**Tuning the density of MgTiO3 (P4mm) by pressure**

For MgTiO3 (P4mm), we look for the pressure that gives a density of 3.39 g/cm³ within 0.02 g/cm³, using PBEsol calculations in ABINIT. Runs are possible only at 0, 2.5, 5 and 10 GPa, and the search therefore stays within this set.

The first run, at 0 GPa, gives 3.27 g/cm³.

The current value is too low. Since pressure raises the density, the search moves to 5 GPa, which gives 3.49 g/cm³.

A straight line through the two latest runs points to about 2.7 GPa. The closest available setting, 2.5 GPa, returns 3.39 g/cm³.

This lies within the tolerance, and the search ends after three runs.